Selecting from crystals of three elements by their band gaps

The target is a band gap of 3.76 eV, with a tolerance of 0.20 eV, and the candidates are 8 crystals of three elements. Their band gap is calculated one by one with r2SCAN in VASP 6.6.1.

Each candidate's mean atomic mass is known from the outset and is listed below.

| candidate | mean atomic mass (u) |
|---|---|
| Pb2SbBr (P3m1) | 154 |
| TaNbC2 (P2/m) | 74 |
| SrSnS2 (P2_1/c) | 68 |
| HfTaN2 (P-6m2) | 97 |
| GaAgSn (R3m) | 99 |
| Ga4SbAs3 (P3m1) | 78 |
| Si3GeO8 (P1) | 24 |
| ZrSiO4 (I-4m2) | 31 |

The choice was guided by a trend seen in earlier results for crystals of three elements, namely that a higher mean atomic mass mostly comes with a smaller band gap.

The first calculation is made for GaAgSn and gives 0.00 eV. This is too low, so a crystal with a lower mean atomic mass is tried next: Si3GeO8, whose mean atomic mass is 24 u. It gives 5.75 eV. The value exceeds the target, and the search therefore moves to a higher mean atomic mass. For TaNbC2, with a mean atomic mass of 74 u, the result is 0.00 eV. By a linear estimate from the last two runs, the target lies at a mean atomic mass of about 41 u. The calculation for the nearest remaining candidate, ZrSiO4 with 31 u, gives 3.77 eV. This value meets the target within the tolerance, so this crystal is the one being looked for.